The question is at which biaxial strain in the (001) plane the volume per atom of Ga2In2AsP3 (Pm) reaches 24.11 Å³, within 0.04 Å³. We answer it with r2SCAN calculations in VASP. The set of possible runs is limited to -0.75, 0, +0.75 and +1.5 %.

At 0 %, the first calculation comes out at 23.59 Å³.

The value so far is too low. We know that stretching a crystal usually gives it more volume, so the next setting should lie on the side that corrects this. That points to +1.5 %, which gives 24.11 Å³.

So the answer is +1.5 %, where the result is 24.11 Å³. It took two runs to get there.